## Biaxial strain in the (001) plane needed for a given in-plane stress in Al3In5AsP7 (Cm)

At what biaxial strain in the (001) plane does the in-plane stress of Al3In5AsP7 (Cm) come to 2.802 GPa, within a tolerance of 0.300 GPa? Calculations with PBEsol in GPAW are used to find out. Calculations for this entry are available only at -3, -1.5, +1.5 and +3 %.

At -3 %, the starting point, the calculation yields -3.285 GPa. The value so far is too low, and since more stretching needs more tensile stress, the next setting to try is +1.5 %, which gives 1.426 GPa.

A linear estimate from the last two results puts the target near +2.8 %, so the next run is at +3 %, the closest setting available, and gives 2.722 GPa. The answer is therefore +3 %, with a value of 2.722 GPa, reached in three runs.